**Search over share of Pt replaced by Pd for a wanted bulk modulus in Pt (fcc)**

Goal: the share of Pt replaced by Pd at which Pt (fcc) has a bulk modulus of 252.28 GPa, within 4.00 GPa. Calculations with PBE in Quantum ESPRESSO. Choice of setting is restricted to 0, 25, 50, 75 and 100 %.

The first setting, 75 %, gives 191.17 GPa. The value is below target. One run does not show which way to go, so 100 % is tried next, giving 172.24 GPa. Wrong way. Going to the other side, at 50 %: 212.45 GPa. A straight line through the last two runs reaches the target near 0 %. The nearest available setting is 0 %, which gives 253.50 GPa. The target of 252.28 GPa is met within tolerance, so the search stops here.